# Search for the pressure that gives TlBiS2 (R-3m) a target shortest interatomic distance

Sought: the pressure at which the shortest interatomic distance of TlBiS2 (R-3m) reaches 2.861 Å, within 0.002 Å. This is answered by calculations with PBE in the unnamed plane-wave code. The available settings are limited to -2, -1, 0, 0.9, 2.1, 4.5, 9, 15, 22.5 and 30 GPa.

At 0 GPa, the first result is 2.866 Å.

The value so far is too high. Since pressure usually brings the atoms closer together, 2.1 GPa was run next. It gave 2.841 Å.

A run at 0.9 GPa follows, between 0 GPa and 2.1 GPa, whose results enclose the target. It gives 2.855 Å.

The results of 0 GPa and 0.9 GPa, two neighbouring settings, lie on either side of 2.861 Å. Neither is within the tolerance, so no setting is found. The nearer result is that of 0 GPa, 2.866 Å. Interpolating linearly gives an estimate of about 0.41 GPa.